Which of 13 crystals that contain cobalt has a net spin moment per atom of 0.31 μB, within 0.04 μB? We answer this by calculating the net spin moment per atom of one candidate after another with PBE in FLEUR.

For each candidate, the density of states near the Fermi level from earlier calculations is given below.

| candidate | structure | DOS within 0.2 eV of the Fermi level (states/eV per atom) |
|---|---|---|
| Al3CoNiIr | P4mm | 0.37 |
| Co2Ru4WMo | P-6m2 | 1.12 |
| CoNiB2 | P4/mmm | 0.45 |
| AlCo2Ag | P-6m2 | 1.17 |
| Co7Cu | Cmm2 | 0.96 |
| CoNi6Pt | P4/mmm | 1.48 |
| TiAlCoAg | P4mm | 0.83 |
| AlCo2Ir | P4/mmm | 0.93 |
| Co3Cu | P-6m2 | 1.03 |
| AlCoAg | R3m | 0.67 |
| Ba2CoMoO6 | Fm-3m | 0.47 |
| InCoO3 | P6_3/mmc | 0.58 |
| Ga2FeCo | Pmc2_1 | 0.83 |

Earlier results for crystals that contain cobalt show that those with a higher density of states near the Fermi level mostly have a larger net spin moment per atom. This guides the choice of candidates. For Ga2FeCo, the first candidate, the net spin moment per atom comes out as 0.70 μB. This is above the target, so a crystal with a lower density of states near the Fermi level is next: Ba2CoMoO6, with 0.47 states/eV per atom. It gives 0.30 μB. This crystal meets the target, and no further candidates are examined.